PET-MAD-S 1.6 calculations in UPET, one candidate at a time, are used to find which of 11 crystals of space group P2/m has a bulk modulus of 78 GPa to within 7 GPa.

The table lists the volume per atom of each candidate, taken from earlier calculations.

```
candidate   volume per atom (Å³)
ZrTa2Mo3C6                10.983
Ti3WO8                    10.622
AgW3                      16.221
NaLaZn4P4                 19.635
HfTi2NbN4                 10.358
InAgB4C4                  10.783
Y5InN6                    14.387
La4H2N3F                  17.110
Ta2NbWS8                  19.026
TaNbRe2                   16.118
ScAl2GaN4                  9.266
```

The choice of candidates follows a trend seen earlier for crystals of space group P2/m. Those with a larger volume per atom mostly have a lower bulk modulus.

Y5InN6 is calculated first and gives 156 GPa.

Too high. Ta2NbWS8, whose volume per atom is 19.026 Å³, is larger in volume per atom and gives 77 GPa.

This crystal matches the target within the tolerance, which ends the search after two runs.